We search 10 tantalum-doped crystals that contain germanium for one with a change in volume per atom of -4.03 % to within 0.10 %. Candidates are calculated one after another using PBEsol in GPAW 26.7.0. The table below lists the distance to the site's neighbours of the candidates, as obtained in earlier calculations.

```
candidate  crystal structure                      defect  mean distance to neighbours (Å)
SiGe2Sn                 P3m1  Ta-doped, cell of 36 atoms                             2.49
ZrPtGe          half-Heusler  Ta-doped, cell of 24 atoms                             2.58
SrPd2Ge2              I4/mmm  Ta-doped, cell of 25 atoms                             3.35
Si2Ge3Sn                Imm2  Ta-doped, cell of 30 atoms                             2.54
Zr5Ge3              P6_3/mcm  Ta-doped, cell of 32 atoms                             3.19
HfGeO4                Pmn2_1  Ta-doped, cell of 24 atoms                             2.01
Si2GeSnO8               Immm  Ta-doped, cell of 48 atoms                             1.99
MoSiGe                  I4mm  Ta-doped, cell of 27 atoms                             2.68
SiGe                    Pmma  Ta-doped, cell of 32 atoms                             2.51
GeSnO4               P-42_1m  Ta-doped, cell of 24 atoms                             2.01
```

In tantalum-doped crystals that contain germanium, as earlier results show, those with a larger distance to the site's neighbours mostly have a smaller change in volume per atom. The search is directed accordingly.

We start with Ta-doped MoSiGe, which gives 0.91 %.

The value exceeds the target, so we turn to a larger distance to the site's neighbours and calculate Ta-doped SrPd2Ge2 (3.35 Å), which yields -4.10 %.

This value agrees with the target of -4.03 % within the tolerance, so this crystal is the one looked for.